### Candidates for a target bulk modulus among crystals that contain sulfur

The search covers 12 crystals that contain sulfur. Target: a bulk modulus of 43.8 GPa, tolerance 0.8 GPa. Each candidate is calculated separately with PBE+D3(BJ) in VASP.

For each candidate, volume per atom is already available from earlier calculations:

| candidate | structure | volume per atom (Å³) |
|---|---|---|
| GeSeS | C2/m | 20.82 |
| AgAuS | Cmcm | 19.69 |
| Hf2SeS3 | P3m1 | 22.18 |
| InS | C2/m | 23.02 |
| In2Se2S | P-3m1 | 24.63 |
| WS2 | R3m | 17.36 |
| ZrHf2Se2S4 | C2/m | 22.55 |
| Zn2SO4 | P2/c | 14.15 |
| Ga4TeSe2S | P3m1 | 24.93 |
| As2S3 | C2/m | 20.48 |
| Ge2Se3S | P3m1 | 21.55 |
| HfSnSe2S2 | Pm | 23.80 |

Within crystals that contain sulfur, earlier results link a larger volume per atom to a lower bulk modulus in most cases. The selection relies on this.

The first candidate is ZrHf2Se2S4, with a bulk modulus of 37.5 GPa. The last value is too low. Moving to a smaller volume per atom, the next candidate is As2S3, with 20.48 Å³. It gives 32.2 GPa. The rule of thumb fails for As2S3, whose result moved away from the target. The volume per atom is not the sole influence. Further candidates follow. To raise the value, a crystal with a smaller volume per atom is taken: WS2, at 17.36 Å³. Its result is 65.8 GPa. A straight line through the last two results places the target at a volume per atom of about 19.40 Å³. Of the remaining candidates, AgAuS is nearest, at 19.69 Å³, and gives 43.8 GPa. This crystal meets the target of 43.8 GPa within tolerance. The search ends after four runs.